# Which share of I replaced by F gives KI (rock salt) the wanted lattice parameter a

Search for KI (rock salt): at what share of I replaced by F is the lattice parameter a equal to 6.8291 Å, within 0.0800 Å? Each run is a PBEsol calculation in VASP. Runs are available only at 0, 25, 50, 75 and 100 %.

The first run is at 75 %. It gives 6.0817 Å. That is too low. One run does not show which way to go. A second run is made at 25 %. It gives 6.8017 Å. This is within the tolerance. The search ends.